For CsGeCl3 (R3m), we seek the biaxial strain in the (0001) plane that brings the density to 2.938 g/cm³, allowing a deviation of 0.006 g/cm³. The values come from SevenNet 0.13.0 calculations with SevenNet-l3i5. Calculations are available at -1.5, -0.75, 0, +0.75 and +1.5 % and at no other settings.

The search opens with a run at 0 %, which gives 2.983 g/cm³.

It is known that stretching a crystal usually lowers its density. Given a value that is too high, the search turns to +1.5 %, where the result is 2.926 g/cm³.

At +0.75 %, between 0 % and +1.5 %, whose results enclose the target, the calculation gives 2.955 g/cm³.

For the target of 2.938 g/cm³, the search ends without a match. The adjacent settings +0.75 % and +1.5 % fall on either side of it, neither within the tolerance. Closest is +1.5 %, at 2.926 g/cm³, and a straight line between the two results meets the target near +1.19 %.